# Target density: a search among crystals of space group I4mm

The aim is to find, among 10 crystals of space group I4mm, one with a density of 8.6 g/cm³ within 0.2 g/cm³. Candidates are calculated one by one using PBE in VASP 6.6.1.

The mean atomic mass of each candidate is already known and is listed below.

```
candidate  mean atomic mass (u)
HfH3F                        40
BeTe                         68
Na3LaO3                      37
LaIrB3                       73
SnSe                         99
TaTe2H                      109
LiCl                         21
SrCl2                        53
LiF                          13
LiBr                         43
```

The choice of candidate is guided by earlier results for crystals of space group I4mm: in these, the mean atomic mass and density mostly rise together, so a higher mean atomic mass points to a higher density. First, SnSe is calculated, giving 5.9 g/cm³. Too low. The next choice is TaTe2H, whose mean atomic mass of 109 u is higher, and it yields 8.7 g/cm³. This crystal meets the target of 8.6 g/cm³, which concludes the search after two runs.